Aim: among 11 films that contain chlorine, find one with an electron affinity of 0.8 eV, within 0.1 eV. Candidates are calculated one by one with r2SCAN in VASP 6.6.1. The structures used here were first relaxed with PBE.

Earlier calculations give the following band gap for the candidates.

```
candidate	crystal structure	film	band gap (eV)
CsClO3(100)	Pmn2_1	13.1 Å	5.785
Cs2SnCl6(100)	Fm-3m	15.2 Å	3.076
Ca2ClF3(111)	–	13 Å, Cl at the surface	6.008
Rb2TeCl6(111)	Fm-3m	6.1 Å	3.016
CsMgCl3(11-20)	–	7 Å, Cl at the surface	5.627
KNaCl2(11-20)	R-3m	10.6 Å	5.077
K2PdCl6(111)	Fm-3m	5.7 Å	1.700
Cs2TeCl6(111)	Fm-3m	12.5 Å	3.059
CsMgICl2(11-20)	–	7 Å, I at the surface	4.199
BaCl2(110)	fluorite	15.5 Å	5.533
K2HCl(11-20)	R-3m	4.3 Å	3.780
```

The choice of candidate relies on earlier results for films that contain chlorine, in which a larger band gap mostly came with a smaller electron affinity.

The first candidate, K2PdCl6(111), gives 5.5 eV.

The result is too high. The next candidate is CsClO3(100), with a larger band gap of 5.785 eV. It gives 0.8 eV.

This crystal meets the target within tolerance, found after two runs. End of search.